Using GPAW with PBEsol, the maximum atomic spin moment is calculated for one of 9 crystals that contain palladium after another, until one comes within 0.060 μB of 2.843 μB. The table below lists the mean nearest-neighbour distance of each candidate, taken from earlier calculations.

| candidate | structure | mean nearest-neighbour distance (Å) |
|---|---|---|
| Fe2CoPd | Cmcm | 2.4395 |
| FeNiPdPt | Pmmm | 2.6260 |
| FePd | P4/mmm | 2.6501 |
| FePd | NiAs type | 2.6452 |
| MnFe2Pd3 | Pmmm | 2.6274 |
| Fe2Ni2PdPt3 | Pmmm | 2.6305 |
| CoPd | Pmma | 2.5683 |
| Ti2MnAl2FePd2 | P-4m2 | 2.5923 |
| Mn2PdPt | F-43m | 2.6496 |

Among crystals that contain palladium, a larger mean nearest-neighbour distance has mostly gone with a larger maximum atomic spin moment in earlier results. That is a useful guide for picking the next candidate. The first candidate is Fe2CoPd, and its maximum atomic spin moment comes out as 2.686 μB. Since the result is below the target, a crystal with a larger mean nearest-neighbour distance comes next. CoPd, at 2.5683 Å, gives 1.923 μB. With CoPd, the result went the wrong way. The mean nearest-neighbour distance alone does not decide the outcome, and the search carries on. Since the result is below the target, a crystal with a larger mean nearest-neighbour distance comes next. FePd (NiAs type), at 2.6452 Å, gives 2.825 μB. So this is the crystal in question, and the search stops after three runs.